**Selecting among crystals of space group Cmmm that contain oxygen by volume per atom**

Which of 16 crystals of space group Cmmm that contain oxygen has a volume per atom of 11.572 Å³, within 0.200 Å³? The candidates were calculated one at a time with MACE-MPA-0 in MACE 0.3.16 to answer this. Known values of the mean atomic mass for all candidates are collected in the following table.

| candidate | mean atomic mass (u) |
|---|---|
| BaCaZr2O6 | 46 |
| W2TeO9 | 53 |
| Sr2Cu3O5 | 45 |
| Ba2Cu3O5 | 55 |
| SrLiNb2O6 | 38 |
| NaLiBi2O6 | 54 |
| NbInO4 | 45 |
| TaInO4 | 60 |
| NbTlO4 | 60 |
| NbSO | 47 |
| La3Al2FeO9 | 45 |
| InSbTe2O2 | 87 |
| BaSrLi8B4O12 | 20 |
| Ti3GeO8 | 29 |
| La2TaAlO7 | 54 |
| Cr2SO9 | 23 |

The choice of candidates was guided by a trend seen earlier for crystals of space group Cmmm that contain oxygen: where the mean atomic mass is higher, the volume per atom is mostly larger as well.

1. The first candidate is NbTlO4, whose volume per atom comes out as 13.889 Å³.
2. The value is too high, which points to a crystal with a lower mean atomic mass, and NbSO, whose mean atomic mass is 47 u, yields 15.932 Å³.
3. Against the expected trend, the result for NbSO lies further from the target, a sign that more than the mean atomic mass matters. The search proceeds. Since the result lies above the target, the next candidate has a lower mean atomic mass. It is Cr2SO9, at 23 u, and it gives 12.450 Å³.
4. Being too high, the result leads to BaSrLi8B4O12, a candidate with a lower mean atomic mass of 20 u. Its calculation gives 11.537 Å³.

This is the crystal that was sought, and the search ends here.